**Solution: choosing among films with (11-20) faces that contain sulfur by ionisation energy**

Problem: which of 9 films with (11-20) faces that contain sulfur has an ionisation energy of 6.020 eV, to within 0.060 eV? We calculate the ionisation energy with r2SCAN in the unnamed plane-wave code, one candidate at a time. Keep in mind that the geometries come from a PBEsol relaxation carried out beforehand.

Before starting, it helps to collect what earlier calculations tell us about the band gap of each candidate:

```
candidate         crystal structure    film  band gap (eV)
MgZn4Se4S(11-20)                R3m   8.0 Å            2.7
VTl2CS(11-20)                 P-6m2   3.5 Å            0.7
Cd4As2S(11-20)                 P3m1   4.4 Å            2.1
AlAgS2(11-20)                  P3m1  12.2 Å            2.0
ZnHgSeS(11-20)                  R3m  16.3 Å            1.2
Pb5TeSeS3(11-20)                R3m   8.6 Å            1.4
Zn4CdS5(11-20)                  R3m   3.8 Å            3.0
Pb3TeSeS(11-20)                P3m1   6.5 Å            0.7
Zn4Se3S(11-20)                  R3m   9.8 Å            2.5
```

In earlier work on films with (11-20) faces that contain sulfur, crystals with a larger band gap mostly had a higher ionisation energy. We rely on this trend, within films with (11-20) faces that contain sulfur, to pick the next candidate.

We start with Pb3TeSeS(11-20) and obtain 4.620 eV. The result is below target, so Cd4As2S(11-20), with a larger band gap of 2.1 eV, is next. It gives 5.449 eV. As the value falls short of the target, the next candidate is chosen with a larger band gap. This is MgZn4Se4S(11-20) (2.7 eV), which yields 6.122 eV. Fitting a straight line to the last two results points to a band gap of about 2.6 eV. The nearest candidate left is Zn4Se3S(11-20) with 2.5 eV, and we find 6.010 eV. We have found the crystal we were looking for, after four runs.